Using PBE in SIESTA, we look for the pressure at which SrMgH4 (Cmc2_1) reaches a minimum direct gap of 3.097 eV, allowing 0.020 eV either way. Runs can only be done at the following settings: 0, 2, 4 and 6 GPa.

Our first run is at 0 GPa, with a result of 3.338 eV. The first run already used the setting at one end of the range, and the result came out too high. That leaves only the settings on one side, so the next run uses 4 GPa, which gives 3.100 eV. The target of 3.097 eV is met within the tolerance, and the search ends here.